The question is at which biaxial strain in the (0001) plane the minimum direct gap of Si3Ge3N8 (P-6) reaches 4.46 eV, within 0.02 eV. Calculations with LAK in VASP 6.6.1 answer it. The crystal structures had been relaxed with PBEsol before these calculations. No runs can be made at settings other than -3, -2, -1 and 0 %.

Run 1: 0 %. Result: 4.19 eV. Step one took the extreme setting. The value came out too low. This leaves settings on a single side. -1 % is chosen next. The result is 4.35 eV. Drawing a straight line through the last two runs puts the target at about -1.7 %. The run is made at -2 %, as close as possible. It gives 4.46 eV. This lies within the tolerance. The search ends after three runs.